Among 10 films that contain silicon, we look for an ionisation energy of 4.3 eV, allowing 0.1 eV. Candidates are calculated one after another with r2SCAN in VASP. We start from the band gap of the candidates, as found in earlier calculations.

```
candidate      crystal structure                              film  band gap (eV)
Si2Ge3Sn(010)               Imm2                  12.1 Å, H-capped            0.8
TaSiC2(11-20)                R3m                             6.4 Å            0.3
SiGeN2O(010)                  Cc                            11.3 Å            2.9
HfSiO4(110)             I4_1/amd                             4.6 Å            4.6
Ge2SiN4(010)              P2_1/m                             6.0 Å            1.8
Si3N4(0001)               P6_3/m                             5.9 Å            2.8
Si2SnN4(010)              P2_1/m                             6.1 Å            1.0
HfSiC2(11-20)                R3m                             9.9 Å            1.0
Si3Br(111)                     –  9 Å, H-capped, Br at the surface            1.1
Y2Si2O7(010)              P2_1/c                            10.8 Å            4.8
```

Since earlier results for films that contain silicon mostly pair a larger band gap with a higher ionisation energy, we choose candidates accordingly. Starting with SiGeN2O(010), we obtain an ionisation energy of 6.8 eV. To bring the value down, the search moves to a smaller band gap and takes TaSiC2(11-20) (0.3 eV), which gives 4.3 eV. This crystal is the one we were looking for, and the search ends here after two runs.